The task is to find, among 16 crystals that contain silver, a crystal whose formation energy is -1.185 eV/atom to within 0.090 eV/atom. I run SevenNet-l3i5 calculations in SevenNet for one candidate after another. For every candidate I already know the mean atomic mass, as the following table shows.

```
candidate         structure  mean atomic mass (u)
AgAuF4               I4/mcm                 63.47
AlAgPtRu2              I4mm                106.41
MgAg4Ge               P-6m2                 88.07
GaAgO2                 R-3m                 52.40
KAgF3      cubic perovskite                 40.79
InCuAgSn             Pmn2_1                101.24
Cu5AgPb2               Amm2                105.00
Cu2AgIr                C2/m                106.80
NaAgO                 P-43m                 48.95
Al2TlAgF8            I4/mmm                 43.18
Cu2AgSn             Heusler                 88.42
InAgAu2               P-6m2                154.16
Ca4AgAuO6              C2/m                 46.76
Cu7AgO4                C2/m                 51.39
YAgSb2               P4/nmm                110.07
Mg4AgAu3              Im-3m                 99.50
```

Earlier results for crystals that contain silver show that those with a higher mean atomic mass mostly have a higher formation energy. I use this to guide my choice.

For YAgSb2, the first crystal I calculate, the result is -0.635 eV/atom.

Since the value is too high, I choose a crystal with a lower mean atomic mass, namely Cu2AgSn at 88.42 u. Its result is 0.047 eV/atom.

With Cu2AgSn the value moved the wrong way, which shows that the mean atomic mass is not the only thing that matters. The search goes on. To bring the value down, I go to a crystal with a lower mean atomic mass: Al2TlAgF8 (43.18 u). It gives -2.861 eV/atom.

If I draw a straight line through the last two results, the target falls at a mean atomic mass of about 69.25 u. The closest remaining candidate is AgAuF4, at 63.47 u, and it yields -1.158 eV/atom.

This crystal meets the requirement, so no further candidates need to be checked.